Calculations with PET-OMAD-S in UPET are used to find the share of Hf replaced by Zr at which HfNiSn (half-Heusler) has a Grüneisen parameter of 1.522, to within 0.010. Calculations are available for 0, 25, 50, 75 and 100 % only.

Starting at 100 %, a value of 1.655 is obtained.

Since the value at the extreme setting was already too high, the search is limited to the settings on one side. 50 % is tried next and gives 1.553.

The target is estimated at about 35 % by a straight line through the last two points. A run at 25 %, the nearest available setting, gives 1.503.

Neither 25 % nor 50 %, adjacent among the available settings, gives a result within the tolerance, although the target of 1.522 lies between them. The closest result, 1.503, is obtained for 25 %. The target would be reached at about 35 % on a linear estimate.